Candidates: 11 crystals that contain tin. Wanted: a density of 7.3 g/cm³, allowing 0.3 g/cm³. Each is calculated in turn with PBEsol in VASP 6.6.1.

Before starting, the mean atomic mass of each crystal is available, as follows.

```
candidate	structure	mean atomic mass (u)
AuPdSn8	P2/c	125.31
Ni3Au3Sn2	Pm	125.55
Rb2SnBr6	Fm-3m	85.45
Ni2Pd4GeSn2	Pm	94.79
ScAgSn2O6	I-42m	48.62
Ba3SnO4	Amm2	74.34
SrTaSi2Sn2	Amm2	93.69
PdSn	NiAs type	112.56
Cs4GeSnCl12	R-3m	63.80
Li2SnBr4Cl2	I4/mmm	58.12
TaSnC2	P6_3mc	80.92
```

Past results for crystals that contain tin: where the mean atomic mass is higher, the density is mostly higher too. Choosing candidates on that basis.

Started with Cs4GeSnCl12. Its density comes out at 3.5 g/cm³. Result below target. Next candidate Ni2Pd4GeSn2, whose mean atomic mass of 94.79 u is higher. It gives 10.3 g/cm³. Linear estimate from the last two results: target near a mean atomic mass of 81.12 u. Closest remaining candidate is TaSnC2 (80.92 u). Result: 8.9 g/cm³. Result above target. Next candidate Ba3SnO4, whose mean atomic mass of 74.34 u is lower. It gives 6.3 g/cm³. Search finished after four runs with no match. On the present results and the search rule, the mean atomic mass wanted lies between 74.34 u and 80.92 u. The untried candidates all fall outside that range. Of those calculated, Ba3SnO4 came closest, at 6.3 g/cm³.